## Screening crystals of the CsCl type for a target Fermi velocity

The question is which of 12 crystals of the CsCl type has a Fermi velocity of 4.3 ×10⁵ m/s, within 0.3 ×10⁵ m/s. The Fermi velocity is calculated for one candidate at a time with LDA in SIESTA. The table below lists the mean atomic mass, already known, for each candidate.

```
candidate,mean atomic mass (u)
ZnIr,128.80
NbMo,94.43
BiI,167.94
AuW,190.41
MnZn,60.16
TaW,182.39
TiSi,37.98
ZrCo,75.08
GaRu,85.40
NbW,138.37
ZnCo,62.16
ZnRh,84.14
```

Among crystals of the CsCl type, a higher mean atomic mass has mostly gone with a higher Fermi velocity in earlier results. The choice of candidates follows this trend.

1. The first candidate is ZnIr, with a Fermi velocity of 4.8 ×10⁵ m/s.
2. The value lies above the target, so the search turns to a lower mean atomic mass and takes NbMo, at 94.43 u. This gives 8.9 ×10⁵ m/s.
3. This does not follow the rule of thumb: NbMo lies further from the target than before, so more than the mean atomic mass is involved. The search continues. With the result too high, TiSi is chosen for its lower mean atomic mass of 37.98 u. It yields 2.6 ×10⁵ m/s.
4. According to a straight line through the last two points, a mean atomic mass of about 53.21 u should meet the target. The closest remaining choice, MnZn at 60.16 u, gives 2.8 ×10⁵ m/s.
5. With the result too low, GaRu is chosen for its higher mean atomic mass of 85.40 u. It yields 4.8 ×10⁵ m/s.
6. A straight line through the last two results puts the target at a mean atomic mass of about 79.09 u. Of those left, ZrCo comes nearest (75.08 u), and it gives 4.3 ×10⁵ m/s.

Its value matches the target of 4.3 ×10⁵ m/s within the tolerance, so the search ends here.